**Matching a wanted transverse speed of sound within crystals of space group Pmm2**

One candidate at a time, MACE-MPA-0 calculations in MACE give the transverse speed of sound of 11 crystals of space group Pmm2, until one reaches 1.64 km/s within 0.06 km/s. The table lists the mean nearest-neighbour distance of every candidate, taken from earlier calculations.

| candidate | mean nearest-neighbour distance (Å) |
|---|---|
| Hf2TiNbSi8 | 2.538 |
| BaZr2PbO6 | 2.215 |
| CrFeNiPt | 2.520 |
| SrHgPCl | 2.719 |
| Cu2AgSn | 2.759 |
| Zn4Te2SeS | 2.494 |
| In3As2P | 2.626 |
| CsRbNa4B2O6 | 1.902 |
| FeCo2Ni | 2.490 |
| Co6NiPd | 2.471 |
| ZrHfSiSnO8 | 1.858 |

Previous work on crystals of space group Pmm2 shows that their mean nearest-neighbour distances and transverse speeds of sound mostly move in opposite directions, which guides the selection. First comes Hf2TiNbSi8, whose transverse speed of sound is 3.96 km/s. The last value is too high. A larger mean nearest-neighbour distance points to Cu2AgSn, at 2.759 Å, which gives 1.66 km/s. This crystal is therefore the one sought, and the search ends after two runs.